### Tuning the volume per atom of ZnNi2Ge (Heusler) by pressure

I searched for the pressure that gave ZnNi2Ge (Heusler) a volume per atom of 11.61 Å³ within 0.02 Å³, calculating each setting with PBEsol in the unnamed plane-wave code. The calculations could only be run at 0, 1.5, 3 and 6 GPa.

The starting point was 0 GPa, and the run there gave 11.72 Å³.
Since pressure lowers the volume per atom and the current value was too high, the next run went to 3 GPa. That run gave 11.53 Å³.
A linear estimate from the previous two points gave about 1.7 GPa. I ran the nearest available setting, 1.5 GPa, which gave 11.62 Å³.
That matched the target of 11.61 Å³ within the tolerance, so I stopped.